The task is to identify, among 10 crystals that contain yttrium, a crystal whose elastic constant C13 equals 36.1 GPa within 3.0 GPa. Calculations are performed with PBEsol in VASP 6.6.1 for one candidate at a time.

The following table lists the mean nearest-neighbour distance of each candidate, as known from earlier calculations.

| candidate | structure | mean nearest-neighbour distance (Å) |
|---|---|---|
| Y3Mg2Sn | P-3m1 | 3.156 |
| Y2Sc2O | P4/mmm | 2.493 |
| YZn | CsCl type | 3.049 |
| LuYSc2O6 | R3 | 2.112 |
| YRu2Ge2 | I4/mmm | 2.575 |
| YCuO2 | R-3m | 1.922 |
| YScInN3 | I4mm | 2.257 |
| YTaGe2O8 | I-4 | 1.842 |
| Y2O3 | P-3m1 | 2.257 |
| Y3Zn2Cu | P4/mmm | 3.005 |

Since earlier results for crystals that contain yttrium show a lower elastic constant C13 mostly accompanying a larger mean nearest-neighbour distance, this relation serves as a guide in the search.

1. The search starts with LuYSc2O6, whose elastic constant C13 is calculated to be 109.2 GPa.
2. Since the result lies above the target, we turn to a crystal with a larger mean nearest-neighbour distance, namely Y3Zn2Cu at 3.005 Å. It gives 51.2 GPa.
3. This is too high, so the next candidate should have a larger mean nearest-neighbour distance. We choose Y3Mg2Sn, whose mean nearest-neighbour distance is 3.156 Å, and obtain 18.4 GPa.
4. By a straight line through the last two results, the target lies near a mean nearest-neighbour distance of 3.075 Å. YZn comes closest among the rest (3.049 Å) and gives 36.6 GPa.

With this value inside the tolerance, the crystal sought has been found, and the search ends after four runs.